## A search of crystals that contain gallium for a given effective hole mass

The target is an effective hole mass of 0.39 mₑ, within 0.02 mₑ. The candidates are 11 crystals that contain gallium. They are calculated one after the other with PBEsol in VASP. Below are the candidates with their band gap, taken from earlier calculations.

| candidate | structure | band gap (eV) |
|---|---|---|
| AlGa7P8 | P3m1 | 1.3 |
| AlGa4As4P | Cm | 1.0 |
| ScAlGa2N4 | R3m | 1.2 |
| Al4GaAsP4 | R3m | 1.3 |
| Al2GaInN4 | P-6m2 | 1.3 |
| Mg2GaAgSe2S2 | Pmn2_1 | 1.8 |
| GaIn4AsP4 | Cm | 0.4 |
| Al2Ga4P3N3 | C222 | 0.9 |
| Ga2PbTe4 | Cccm | 0.5 |
| Y7GaN8 | P-6m2 | 1.0 |
| Al3Ga2As4N | I-4m2 | 0.4 |

Among crystals that contain gallium, those with a larger band gap mostly have a larger effective hole mass. We use this trend to choose the next candidate.

Mg2GaAgSe2S2 is calculated first and gives 0.92 mₑ. Since the result is too high, the next choice is Al2Ga4P3N3, with a smaller band gap of 0.9 eV. The calculation gives 0.49 mₑ. This is too high. The next candidate should have a smaller band gap. Ga2PbTe4, at 0.5 eV, gives 0.40 mₑ. This crystal is the one we were looking for. The search ends after three runs.